For SiGe (P-3m1), what biaxial strain in the (0001) plane gives a density of 3.80 g/cm³ within 0.01 g/cm³? Calculations with PBEsol, done in Quantum ESPRESSO, will tell us. The available settings are 0, +1, +2 and +3 %. Any answer therefore has to be one of these values.

At 0 %, the starting point, the calculation yields 3.93 g/cm³. The result so far is too high. Since stretching a crystal usually lowers its density, the next setting should lie on the side that corrects this, so we ran +1 %, which gave 3.87 g/cm³. From a linear estimate based on the last two runs, about +2.2 % should reach the target. The closest setting available is +2 %, giving 3.80 g/cm³. This meets the target within the tolerance, and the search stops here. All together, three runs were made.